Crystals with the rock-salt structure: locating a target minimum direct gap

Which of 16 crystals with the rock-salt structure has a minimum direct gap of 3.1 eV, within 0.2 eV? Candidates are calculated one after another with LDA in VASP. Known values of the mean nearest-neighbour distance from earlier calculations are collected for all candidates here.

```
candidate  mean nearest-neighbour distance (Å)
ZnO                                     2.1126
NaF                                     2.2522
RbF                                     2.7337
CaO                                     2.3595
CaS                                     2.7868
CaSe                                    2.9013
KH                                      2.7361
BaSe                                    3.2583
AlN                                     2.0091
BaS                                     3.1531
MgSe                                    2.6985
SrSe                                    3.0674
AgCl                                    2.6793
CaTe                                    3.1107
MgS                                     2.5663
SrTe                                    3.2698
```

Within crystals with the rock-salt structure, earlier results link a larger mean nearest-neighbour distance to a smaller minimum direct gap in most cases, which guides the choice of candidates.

The search opens with BaS, whose minimum direct gap comes out as 1.9 eV. The value is below the target. A candidate with a smaller mean nearest-neighbour distance, CaS at 2.7868 Å, gives 2.8 eV. Linear estimate: a mean nearest-neighbour distance near 2.6647 Å. The closest remaining candidate is AgCl, at 2.6793 Å, with a result of 3.1 eV. With this result, the crystal sought has been found, and the search stops after three runs.